This search looked for a crystal among 14 single layers with an electron affinity of 4.867 eV, within 0.090 eV. The electron affinity was computed one candidate at a time, with PBE in CP2K. All crystals had first been relaxed with PBEsol, and these structures were then used for the calculations. Before the search, the band gap of each candidate was collected from earlier calculations:

```
candidate    band gap (eV)
Li3Ga2InS6           2.475
ZrS2                 1.098
Ga2In4TeSe5          1.185
GaSbSe2S             0.641
WTe2                 1.218
YClO                 5.139
HfSnSeS3             0.000
Zr2Se3S              0.839
WMoS4                1.830
MoTe2                1.206
GaIn5Se6             1.684
MgNiCl4              1.542
Zr3Se4S2             0.581
Bi2Te2Se             0.929
```

Among single layers, a larger band gap had mostly come with a smaller electron affinity in earlier results, so this trend was followed when picking candidates.

First, WTe2 was calculated, giving an electron affinity of 3.347 eV.

This was too low, so a crystal with a smaller band gap was chosen next: HfSnSeS3, whose band gap was 0.000 eV. It gave 6.396 eV.

This was too high, so a crystal with a larger band gap was chosen next: MoTe2, whose band gap was 1.206 eV. It gave 3.543 eV.

From a straight line through the last two results, the target corresponded to a band gap of about 0.646 eV. Among the candidates left, GaSbSe2S was nearest at 0.641 eV. Its result was 4.852 eV.

This identified the crystal that had been sought, so no more candidates were checked.